Among crystals that contain lithium, a crystal with a given band gap

To find which of 11 crystals that contain lithium reaches a band gap of 4.59 eV within 0.20 eV, calculations with LDA in GPAW 26.7.0 are made candidate by candidate. Before these calculations, the structures were relaxed with another method, PBEsol.

Listed below is the mean atomic mass of every candidate, which is known in advance.

```
candidate    structure  mean atomic mass (u)
LiAgGeN2         P-4m2                  43.1
Li3BiO4         Pmn2_1                  36.7
KLiNb2O6           R32                  32.8
KLiTaNbO6           C2                  41.6
Li2PbBiP          P4mm                  92.2
Li2NbOsS6          R-3                  48.9
LiTaNbAgTe6         Cm                 115.4
NaLiGa2S4          I-4                  37.2
LiZnPS4            I-4                  33.1
KLiTa2O6            C2                  50.4
LiCNO              R3m                  12.2
```

Earlier results for crystals that contain lithium show that those with a higher mean atomic mass mostly have a smaller band gap, which guides the choice among these candidates.

1. To begin with, Li2PbBiP is calculated and yields 0.00 eV.
2. Since the result is too low, the next candidate has a lower mean atomic mass. This is LiCNO, at 12.2 u, and it gives 4.53 eV.

Since this is within the tolerance of the target value, this crystal is the one that was looked for, found after two runs.